Target: a formation energy of -0.632 eV/atom, within 0.050 eV/atom. Candidates: 12 crystals of space group P-42m. Each is calculated with PBEsol in Quantum ESPRESSO 7.5, one at a time. The candidates and their known mean atomic mass are listed here.

| candidate | mean atomic mass (u) |
|---|---|
| ZnGa6SiN8 | 39.0 |
| Mg3Sb2As2P2 | 58.7 |
| ZnCdCu4Sn2S8 | 57.9 |
| Cu8SO3 | 49.0 |
| Sc2Ga5InN8 | 41.6 |
| ScIn6BN8 | 53.5 |
| In4Sb2AsP | 101.1 |
| AlGa6InN8 | 42.0 |
| AlGaIn2Sb4 | 101.7 |
| NaLiTiCu2Se4 | 57.9 |
| ZrHf2TiO8 | 52.0 |
| Li8SO3 | 11.3 |

Among crystals of space group P-42m, earlier results link a higher mean atomic mass to a higher formation energy in most cases. We use this to choose. First candidate: AlGaIn2Sb4. Result: -0.083 eV/atom. To bring the value down, a crystal with a lower mean atomic mass is chosen. This is In4Sb2AsP (101.1 u), which gives -0.099 eV/atom. The value is above the target, so we pick a lower mean atomic mass. Mg3Sb2As2P2 has 58.7 u and gives -0.090 eV/atom. Mg3Sb2As2P2 did not follow the expected trend. Its result moved away from the target, so the mean atomic mass does not explain everything. The search continues. To bring the value down, a crystal with a lower mean atomic mass is chosen. This is Sc2Ga5InN8 (41.6 u), which gives -0.756 eV/atom. The linear estimate for the mean atomic mass is about 44.8 u. AlGa6InN8 comes closest among the remaining candidates, at 42.0 u. Result: -0.622 eV/atom. This meets the target of -0.632 eV/atom. The search ends here.